The defect formation energy is to be calculated, candidate by candidate, for 12 silicon vacancies until one matches 8.4 eV within 0.4 eV. All runs use MACE-MPA-0 in MACE 0.3.16.

For each candidate, the outward shift of the neighbours is known from earlier calculations and is listed below.

| candidate | crystal structure | defect | mean outward shift of neighbours (Å) |
|---|---|---|---|
| ZrSi | Pnma | Si vacancy, cell of 31 atoms | -0.01 |
| Si5GeN8 | R-3m | Si vacancy (6-fold site), cell of 27 atoms | 0.15 |
| Si4GeC | P3m1 | Si vacancy (site 3 of 4), cell of 23 atoms | 0.34 |
| Mg2SiSnN4 | I-4 | Si vacancy, cell of 39 atoms | 0.12 |
| SiGe3Sn2 | P3m1 | Si vacancy (next to 4 Sn), cell of 35 atoms | -0.36 |
| Si11Ge | Cm | Si vacancy (site 9 of 11), cell of 35 atoms | -0.23 |
| Si15Ge | Cm | Si vacancy (site 3 of 15), cell of 47 atoms | -0.11 |
| Si3GeO8 | C2/m | Si vacancy (site 1 of 2), cell of 35 atoms | 0.11 |
| Si3Sn2 | R3m | Si vacancy (site 6 of 6), cell of 29 atoms | -0.39 |
| Si4GePb | P3m1 | Si vacancy (site 1 of 4), cell of 23 atoms | -0.27 |
| SiGe | Cm | Si vacancy (site 3 of 5), cell of 29 atoms | -0.29 |
| Si4Ge7Sn | P3m1 | Si vacancy (site 3 of 4), cell of 47 atoms | -0.49 |

Guided by earlier results for silicon vacancies, in which the defect formation energy is mostly higher where the outward shift of the neighbours is larger, the search proceeds accordingly. Starting with the Si vacancy in Si4Ge7Sn, we obtain a defect formation energy of 1.5 eV. The result falls short of the target. We turn to the Si vacancy in Si15Ge, whose outward shift of the neighbours is larger at -0.11 Å, and obtain 2.6 eV. Too low: the next candidate needs a larger outward shift of the neighbours. The Si vacancy in Si5GeN8, at 0.15 Å, yields 8.4 eV. The search concludes with this crystal, which matches the target.